The search concerns Ti2InN (P6_3/mmc): which pressure gives a change in volume per atom of -3.478 %, within 0.200 %? It is carried out with PBEsol in VASP 6.6.1. The available settings are limited to 3, 6, 9 and 12 GPa.

The first run is made at 9 GPa. Result: -5.149 %.

The result falls short of the target. To learn the direction, a second run is made at 6 GPa. It gives -3.606 %.

The search is complete after two runs: at 6 GPa, the result is -3.606 %.